The aim is to find the pressure that gives H2C11OF4 (P-1) a band gap of 1.36 eV, to within 0.02 eV. We run calculations with rVV10 in the unnamed plane-wave code to find it. Only the following settings are possible for the runs: 0, 2, 4 and 6 GPa.

We begin with a run at 2 GPa. It gives 1.54 eV.

This is too high. One run does not show which way to go. So we make a second run at 0 GPa. It gives 1.72 eV.

A linear estimate from the last two runs gives about 4.0 GPa. The closest setting we have is 4 GPa. The run there gives 1.37 eV.

This is within the tolerance, and the search is finished.